# Which of the crystals with the spinel structure meets the shear modulus target

Goal: find which of 12 crystals with the spinel structure has a shear modulus of 59.6 GPa, within 2.0 GPa. The shear modulus is calculated for one candidate at a time with PBEsol in the unnamed plane-wave code.

Known formation energy of the candidates, taken from earlier calculations:

```
candidate  formation energy (eV/atom)
Cr2CdTe4                      -0.1864
ZnIn2O4                       -1.5649
Mg2TiO4                       -2.9545
Cr2CdO4                       -1.7399
MgIn2O4                       -1.9333
MgCr2Se4                      -0.6744
Co2NiTe4                      -0.2462
ZnGa2O4                       -1.8602
Cr2CdSe4                      -0.5038
CaIn2O4                       -2.0591
Cr2CdS4                       -0.7151
TiFe2O4                       -1.8586
```

Earlier results for crystals with the spinel structure show that those with a higher formation energy mostly have a lower shear modulus. This guides the choice.

First candidate: Cr2CdO4, with a shear modulus of 54.5 GPa.

Since the value is too low, MgIn2O4 is tried next for its lower formation energy of -1.9333 eV/atom. It gives 59.4 GPa.

This is the crystal sought, and the search ends.